It is to be found which of 9 crystals of space group P4/m reaches a density of states near the Fermi level of 0.43 states/eV per atom to within 0.03 states/eV per atom. For this, PBEsol calculations in Quantum ESPRESSO are run on one candidate at a time. Values of mean nearest-neighbour distance from earlier calculations are given below for each candidate.

```
candidate  mean nearest-neighbour distance (Å)
Al5NiRh4                                 2.537
HfTi5Sn4                                 2.751
Ta2Al3                                   2.694
BaSrCa8                                  3.852
HfTi5Si4                                 2.514
Al5PtRh4                                 2.585
Al5Rh4Ru                                 2.554
Al5CoRh4                                 2.522
Ta2Ga3                                   2.629
```

Among crystals of space group P4/m, a larger mean nearest-neighbour distance has mostly been found together with a higher density of states near the Fermi level in earlier results. The choice of the next candidate is guided by this.

A first calculation was made for HfTi5Sn4, giving 0.90 states/eV per atom. The last result lies above the target, which points to a crystal with a smaller mean nearest-neighbour distance. Al5CoRh4, at 2.522 Å, produces 0.30 states/eV per atom. A linear estimate from the last two results places the target near a mean nearest-neighbour distance of 2.572 Å. The closest remaining candidate is Al5PtRh4, at 2.585 Å, for which 0.27 states/eV per atom was obtained. With Al5PtRh4, the result moved in the wrong direction, contrary to the rule of thumb. The mean nearest-neighbour distance alone is evidently not decisive, and the search was carried on. Since the result was too low, Ta2Al3 was chosen next for its larger mean nearest-neighbour distance of 2.694 Å. A value of 0.45 states/eV per atom was obtained. This crystal is therefore taken to be the one sought, and the search is concluded after four runs.